Goal: find the biaxial strain in the (11-20) plane at which the maximum zone-centre phonon frequency without LO shift of SiC (wurtzite) reaches 778.2 cm⁻¹, within 2.0 cm⁻¹. We run PBEsol calculations in the unnamed plane-wave code. The setup allows runs at 0, +0.8, +1.6 and +2.4 % and at no other settings.

At +1.6 % the calculation returns 793.9 cm⁻¹.

Too high so far, and the direction is unclear from a single run. We add a run at +2.4 %: 779.1 cm⁻¹.

The value is close enough to 778.2 cm⁻¹, so the search closes after two runs.